**Finding the biaxial strain in the (010) plane that gives TaNbO5 (Pm) the wanted band gap**

The task is to find the biaxial strain in the (010) plane that brings the band gap of TaNbO5 (Pm) to 3.90 eV, within 0.02 eV, using HSE06@PBE in GPAW. One thing to keep in mind is that the structures were relaxed beforehand with a different method, PBE. Here the choice is fixed in advance: a run is possible at -1, 0, +1 and +2 % and at no other setting.

Our first run is at +1 %, and it returns 3.79 eV.

That's too low, and from one run we can't tell which way to move, so the next run is at +2 %. It gives 3.91 eV.

That is within the tolerance, so we stop.